The share of V replaced by W at which V (bcc) reaches a desired lattice parameter a

At which share of V replaced by W does the lattice parameter a of V (bcc) reach 3.0120 Å, within 0.0100 Å? Calculations with PBEsol in VASP answer this. Only the settings 0, 25, 50, 75 and 100 % are available for calculation.

A first calculation at 50 % yields 3.0496 Å.

This exceeds the target. A second setting, 75 %, tells us more: it gives 3.1080 Å.

A linear estimate places the target around 34 %. We take the nearest setting, 25 %, and obtain 3.0084 Å.

That is within the tolerance, so the search stops here.

For reference, the table gathers all of these runs in the order they happened.

| share replaced (%) | a (Å) |
|---|---|
| 50 | 3.0496 |
| 75 | 3.1080 |
| 25 | 3.0084 |